Using PBEsol in VASP, we searched for the shear strain between [1-100] and [11-20] giving a minimum direct gap of 0.355 eV for ZnCdHgS3 (P3m1), to within 0.006 eV. The available runs covered 0, +2.25, +4.5 and +6.75 % and no other settings.

At 0 %, the first result was 0.474 eV. Because the first run, at an extreme setting, already gave a value that was too high, the search could only move in one direction. +4.5 % came next and gave 0.396 eV. From a straight line through the last two points, the target lay at about +6.9 %. The run at +6.75 %, the nearest setting, gave 0.354 eV. This met the target of 0.355 eV within the tolerance after three runs in total.